At which biaxial strain in the (110) plane does the volume per atom of BaTe (rock salt) reach 41.437 Å³ within 0.100 Å³? Determined by calculations with LDA in VASP. Of all settings, only -2, -1, 0, +1 and +2 % can be used for runs.

First run at -2 % gives 39.628 Å³. It is known that stretching a crystal usually gives it more volume. With the value too low, this favours 0 %, which gives 40.615 Å³. A straight line through the last two runs reaches the target at about +1.7 %. The nearest available setting, +2 %, gives 41.617 Å³. Since the target falls between the runs at 0 % and +2 %, +1 % is next. It gives 41.114 Å³. Between +1 % and +2 % the result passes 41.437 Å³, but neither setting is close enough. Best available: +2 %, 41.617 Å³. Estimated crossing by linear interpolation: about +1.6 %.